The task is to find the pressure at which the minimum direct gap of CaHfAl2O6 (R32) reaches 6.79 eV, within 0.01 eV. Calculations with GLLB-SC in GPAW answer this. These calculations start from structures relaxed with r2SCAN. Calculations are available only at 0, 2.5, 5, 7.5 and 10 GPa.

The first run is at 0 GPa. It gives 6.75 eV. The first run used an extreme setting. Its value was too low. Only settings on one side remain. The next run uses 5 GPa. It gives 6.82 eV. The straight line through the last two points gives 2.9 GPa. The nearest possible setting is 2.5 GPa. There the value is 6.79 eV. The result matches the target of 6.79 eV within the tolerance. No further run is needed.